### Selecting among indium-doped crystals by substitution energy

Which of 10 indium-doped crystals has a substitution energy of 4.811 eV, within 0.200 eV? To answer this, the substitution energy is calculated with PBE in Quantum ESPRESSO for one candidate after another. The table below lists the distance to the site's neighbours of every candidate, taken from earlier calculations.

| candidate | crystal structure | defect | mean distance to neighbours (Å) |
|---|---|---|---|
| Ga2O3 | R-3c | In-doped, cell of 40 atoms | 2.1607 |
| TaN | P6_3/mmc | In-doped, cell of 32 atoms | 2.3963 |
| Si3GeO8 | Cmmm | In-doped, cell of 24 atoms | 2.0705 |
| AlRu2Mo | Heusler | In-doped, cell of 32 atoms | 2.7264 |
| WSi2 | I4/mmm | In-doped, cell of 27 atoms | 2.7178 |
| HfGeSn2N4 | Cm | In-doped, cell of 32 atoms | 2.1523 |
| LaAl2Ge2 | P-3m1 | In-doped, cell of 30 atoms | 2.7042 |
| LiPt2Sn | P6_3/mmc | In-doped, cell of 32 atoms | 3.1294 |
| ZnCd2S3 | P3m1 | In-doped, cell of 24 atoms | 2.5636 |
| ZrHfSi2O8 | I-4m2 | In-doped, cell of 48 atoms | 1.9847 |

In earlier results for indium-doped crystals, the distance to the site's neighbours and the substitution energy mostly move in opposite directions, so that a larger distance to the site's neighbours tends to mean a lower substitution energy. The candidates are picked with this in mind. Starting with In-doped LiPt2Sn, the calculated substitution energy is 0.205 eV. That is too low. A candidate with a smaller distance to the site's neighbours is needed, so In-doped TaN (2.3963 Å) comes next and gives 4.824 eV. With this result, the search for a crystal near 4.811 eV is complete.